**The biaxial strain in the (010) plane at which KZr2BiO6 (C2/m) reaches a given mean nearest-neighbour distance**

Let us ask at what biaxial strain in the (010) plane the mean nearest-neighbour distance of KZr2BiO6 (C2/m) equals 2.124 Å, allowing a tolerance of 0.001 Å. The answer comes from calculations with PBE, made in the unnamed code. For this question the available settings are -0.75, 0, +0.75 and +1.5 %, and the answer must be drawn from among them.

A first calculation at 0 % yields 2.110 Å. It helps here to recall that stretching a crystal usually moves its atoms apart. The value obtained so far is too low, so the next run uses +0.75 %, on the side this indicates, and yields 2.117 Å. A straight line through the last two points meets the target at about +1.50 %. The nearest available setting, +1.5 %, yields 2.124 Å. With this result inside the tolerance, the search is complete. It took three runs.